Searching among crystals that contain silver for a chosen extinction coefficient at 589 nm

The search here runs through 12 crystals that contain silver, looking for an extinction coefficient at 589 nm of 4.51 within 0.20. Each candidate is calculated in turn with PBEsol, using VASP 6.6.1.

Each candidate's band gap has been calculated before, and the values are listed below.

```json
[
  {"candidate": "Ag3Sn", "structure": "Imm2", "band gap (eV)": 0.00},
  {"candidate": "ScAg2BiS4", "structure": "P2/m", "band gap (eV)": 0.56},
  {"candidate": "AgAuSn8", "structure": "C222", "band gap (eV)": 0.00},
  {"candidate": "Ag3Au3Sn2", "structure": "Pmn2_1", "band gap (eV)": 0.00},
  {"candidate": "Ag4TeSeS4", "structure": "Cm", "band gap (eV)": 0.00},
  {"candidate": "TaAg3", "structure": "P4/mmm", "band gap (eV)": 0.00},
  {"candidate": "CuAg", "structure": "P4/mmm", "band gap (eV)": 0.00},
  {"candidate": "AgPt", "structure": "P4/mmm", "band gap (eV)": 0.00},
  {"candidate": "ScAl2Ag3O6", "structure": "C2/m", "band gap (eV)": 1.68},
  {"candidate": "AlAg2BS4", "structure": "I-4", "band gap (eV)": 2.02},
  {"candidate": "ZrZnAg2Se4", "structure": "I-42m", "band gap (eV)": 0.90},
  {"candidate": "Ag4TeSe2S3", "structure": "C2/m", "band gap (eV)": 0.00}
]
```

Earlier results for crystals that contain silver show that those with a larger band gap mostly have a lower extinction coefficient at 589 nm, which helps guide the choice. First up is ScAg2BiS4, with a result of 1.95. Below the target, then. Next in line is Ag3Sn, chosen for its smaller band gap of 0.00 eV, and it gives 4.60. That matches the target of 4.51, so this crystal is the one sought.